**Adjusting the share of S replaced by Se to reach a target mean nearest-neighbour distance in NaYS2 (R-3m)**

For NaYS2 (R-3m), the aim was to find the share of S replaced by Se at which the mean nearest-neighbour distance reaches 2.811 Å, to within 0.004 Å. The calculations were made with r2SCAN in the unnamed plane-wave code. Runs are possible only at the following settings: 0, 33.3, 50, 83.3 and 100 %.

A first run at 0 % gave a value of 2.790 Å. 50 % was tried next, because the first run, made at the end of the range of settings, gave a value that was too low and left candidates on one side only. It gave 2.818 Å. On a straight line through the two latest runs, the target falls at about 37 %. The run at 33.3 %, the closest available, gave 2.799 Å. The search ends without a suitable setting. Between the neighbouring settings 33.3 % and 50 %, the results enclose 2.811 Å, yet both fall outside the tolerance. The nearest is 50 %, at 2.818 Å, and linear interpolation places the target at roughly 44 %.